# Screening of crystals of space group Amm2 that contain oxygen for a target effective electron mass

It is to be found which of 8 crystals of space group Amm2 that contain oxygen reaches an effective electron mass of 0.76 mₑ to within 0.01 mₑ. For this, LDA+U calculations in SIESTA are run on one candidate at a time.

Below, the candidates are listed together with their band gap, known from earlier calculations.

<table>
<tr><th>candidate</th><th>band gap (eV)</th></tr>
<tr><td>Li8SiSnO8</td><td>3.38</td></tr>
<tr><td>HfTiGe2O6</td><td>2.46</td></tr>
<tr><td>Li8GeSnO8</td><td>3.22</td></tr>
<tr><td>TiSnPb2O6</td><td>2.06</td></tr>
<tr><td>Li8SnPbO8</td><td>1.77</td></tr>
<tr><td>Li8TiSnO8</td><td>3.40</td></tr>
<tr><td>Li8ZrSnO8</td><td>3.24</td></tr>
<tr><td>Ba2TiSnO6</td><td>1.94</td></tr>
</table>

For crystals of space group Amm2 that contain oxygen, it is known from earlier results that a larger band gap mostly goes with a larger effective electron mass. Candidates are chosen with this in mind.

A first calculation was made for Li8GeSnO8, giving 0.59 mₑ. The value is too low. The search moves to a larger band gap. For Li8TiSnO8, with 3.40 eV, the result is 0.76 mₑ. With this result, the crystal sought is identified, and the search is stopped.